At which biaxial strain in the (100) plane does Al2GaN3 (I4/mmm) reach a density of 5.41 g/cm³, within 0.01 g/cm³? We answer that by running PBEsol calculations in Quantum ESPRESSO. The runs are limited to -2.25, -1.5, -0.75 and 0 %, with nothing in between.

We start at 0 % and get 5.28 g/cm³. So far the result is too low. The physics helps here: stretching a crystal usually lowers its density. Following that, we pick −1.5 %, which comes out at 5.41 g/cm³. That's within the tolerance of the target, so we can stop here.